## Which pressure gives V3Si (Pm-3n) the wanted volume per atom

The task for V3Si (Pm-3n) is to find the pressure that brings its volume per atom to 11.84 Å³, within 0.03 Å³, using LDA calculations in GPAW. Of all possible settings, only 0, 4, 8 and 12 GPa can be used in a run.

Starting point 0 GPa yields 12.27 Å³. With the value too high and the fact that pressure lowers the volume per atom, 8 GPa is the next setting to run. It yields 11.86 Å³. That is within tolerance, so the search stops here.